Band gap among crystals of space group I-4m2

Among 12 crystals of space group I-4m2, one is sought whose band gap equals 2.098 eV, to within 0.090 eV. Candidates are calculated one after another with PBE, using GPAW 26.7.0. Structural relaxation preceded these calculations and was performed with PBEsol. For all candidates, the mean atomic mass is available beforehand and appears in the table that follows.

| candidate | mean atomic mass (u) |
|---|---|
| VMoC | 53.0 |
| Cd2HgTe3 | 134.7 |
| Ga2InSb2P | 88.1 |
| Al2InN3 | 35.1 |
| AlGa2As2N | 55.0 |
| TaCoNiSi2 | 70.9 |
| CsScF4 | 42.3 |
| Ga2InAs2P | 72.5 |
| Y2MoGeS8 | 50.2 |
| HfSi2PbO8 | 47.5 |
| CaNiAuP2 | 71.5 |
| TiSiO4 | 23.3 |

The choice of candidates rests on earlier findings for crystals of space group I-4m2, according to which their mean atomic masses and band gaps mostly vary in opposite directions. Starting with Y2MoGeS8, the calculated band gap amounts to 0.708 eV. Since the value falls short of the target, the search turns to a crystal with a lower mean atomic mass, namely TiSiO4 (23.3 u). The result is 2.160 eV. This crystal thus satisfies the condition of the search, which ends here.